## Search over strain along [110] under uniaxial stress for the target mean nearest-neighbour distance of In4Sb3P (P-43m)

This search looks for the strain along [110] under uniaxial stress at which the mean nearest-neighbour distance of In4Sb3P (P-43m) comes to 2.6794 Å, within 0.0005 Å, using MACE-MPA-0+D3(BJ) in MACE. Only the settings -1.5, -0.75, 0, +0.75 and +1.5 % are available for runs.

The first run, at 0 %, gives 2.6780 Å.

Because stretching a crystal usually moves its atoms apart, a result that is too low points to +0.75 % as the next setting. That run gives 2.6797 Å.

That is within the tolerance, which ends the search after two runs.

An interpolation between the runs places a value of exactly 2.6794 Å near +0.618 %.